Among 16 crystals of space group P-4m2, we seek one whose volume per atom is 23.849 Å³ within 0.400 Å³, calculating candidates one by one with Stillinger-Weber in LAMMPS.

The search can draw on the mean atomic mass, which is known for every candidate:

```
candidate   mean atomic mass (u)
CdZnS2                        60
ZnCd2HgTe4                   125
Zn6SeS5                       53
ZnCd2HgSe4                   101
ZnCdTe2                      108
Zn6Te4SeS                     84
Zn2SeS                        60
Cd3HgTe4                     131
Cd6SeS5                       76
ZnCdSeS                       72
ZnCd2HgS4                     77
Zn6Te5Se                      92
ZnHgTeS                      106
ZnCd3S4                       66
Hg4Se3S                      134
CdHgS2                        94
```

Earlier results for crystals of space group P-4m2 show that those with a higher mean atomic mass mostly have a larger volume per atom, and this guides the choice of candidates.

First, ZnCd2HgTe4 is calculated, giving a volume per atom of 32.406 Å³. This is too high, so a crystal with a lower mean atomic mass is next: ZnCd3S4, with 66 u. It gives 23.441 Å³. A linear estimate from the last two results places the target near a mean atomic mass of 69 u. The closest remaining candidate is ZnCdSeS (72 u), which yields 23.752 Å³. This crystal meets the target of 23.849 Å³, so the search ends after three runs.